# Setting biaxial strain in the (001) plane so that Si2GeSn (P-4m2) has the wanted density

We look for the biaxial strain in the (001) plane that brings the density of Si2GeSn (P-4m2) to 4.157 g/cm³, within 0.006 g/cm³, calculating each setting with MACE-MPA-0 in MACE 0.3.16. We can only run the calculations at -1.5, -0.75, 0, +0.75 and +1.5 %.

The first run, at +1.5 %, gives 4.129 g/cm³. So far the result is too low. We know that stretching a crystal usually lowers its density, so the next run uses 0 %. It gives 4.186 g/cm³. A straight line through the last two runs reaches the target at about +0.76 %. The nearest available setting is +0.75 %, which gives 4.158 g/cm³. That result is close enough to the target of 4.157 g/cm³, and we stop after three runs.

Below is the full list of runs, kept in the order in which they were done.

```
strain (%)  density (g/cm³)
1.5                   4.129
0                     4.186
0.75                  4.158
```